This search looks for the pressure that gives LiNbO3 (R3c) a lattice parameter c of 13.73 Å, within 0.01 Å. Each run is a calculation with PBEsol in Quantum ESPRESSO 7.5. The calculations could be run only at 0, 1.5, 3 and 6 GPa.

At 0 GPa, the first calculation yields 13.83 Å. A known effect guides the next step: pressure usually shortens the lattice parameters. The value so far is too high. So the search moves to 1.5 GPa. That run gives 13.78 Å.

A straight line through the last two runs reaches the target at about 3.0 GPa. The nearest available setting is 3 GPa, which gives 13.73 Å. That counts as a match for 13.73 Å. The search stops after three runs.